Workflow record: band gap of SnC (wurtzite) controlled by thickness of a hydrogen-capped film with (10-10) faces

The aim was to find the thickness of a hydrogen-capped film with (10-10) faces at which the band gap of SnC (wurtzite) reached 2.435 eV, within 0.040 eV. Calculations with HSE06 in VASP 6.6.1 were used to answer this. The crystal structures had been relaxed with PBEsol before these calculations. The set of settings at which runs could be made was restricted to 6.1, 9.2, 12.3 and 15.4 Å.

The search began at 12.3 Å, which gave 2.628 eV. As the value exceeded the target and one run could not show the direction, a second run was made at 6.1 Å. It returned 3.298 eV. The previous step moved away from the target, so the search turned to 15.4 Å, on the other side. This gave 2.463 eV. With the result within the tolerance around the target of 2.435 eV, the search was complete after three runs.